# Tuning the density of Hf2NiRu (P4/mmm) by biaxial strain in the (001) plane

We want to find the biaxial strain in the (001) plane at which Hf2NiRu (P4/mmm) has a density of 13.31 g/cm³, within 0.02 g/cm³. The runs are done with PBEsol, using VASP. We should keep in mind that runs can only be made at the following settings: -1, 0, +1 and +2 %.

At 0 %, the starting point, the result is 13.44 g/cm³. The value so far is too high. Since stretching a crystal usually lowers its density, the next setting should lie on the side this indicates, and so we take +1 %, which gives 13.31 g/cm³. That lies within the tolerance of the target, so the search ends here.